Among 11 crystals that contain oxygen, I looked for one with a density of 10.3 g/cm³ to within 0.2 g/cm³. The calculations were done with rVV10 in Quantum ESPRESSO, one candidate at a time.

The table below gives the known mean atomic mass of each candidate.

| candidate | structure | mean atomic mass (u) |
|---|---|---|
| WO3 | ReO3 type | 58.0 |
| ZnO | P4/nmm | 40.7 |
| BaCaTi2O6 | P4/mmm | 36.9 |
| CaMgC2O6 | R-3 | 18.4 |
| PbO | P4/nmm | 111.6 |
| GeSnO4 | Cmmm | 42.6 |
| SrRu2O6 | P-31m | 42.9 |
| WO2 | rutile | 71.9 |
| HfSi2O6 | C222 | 36.7 |
| TiSi2O6 | C222 | 22.2 |
| LiTaO3 | Cmcm | 47.2 |

The choice was guided by earlier results for crystals that contain oxygen, where those with a higher mean atomic mass mostly had a higher density.

I started with GeSnO4, which gave 6.3 g/cm³. Too low, so the search moved to a higher mean atomic mass. The next candidate, WO2 with 71.9 u, gave 10.4 g/cm³. That matches the target of 10.3 g/cm³ within the tolerance, so this is the crystal I was looking for. It took two runs to find it.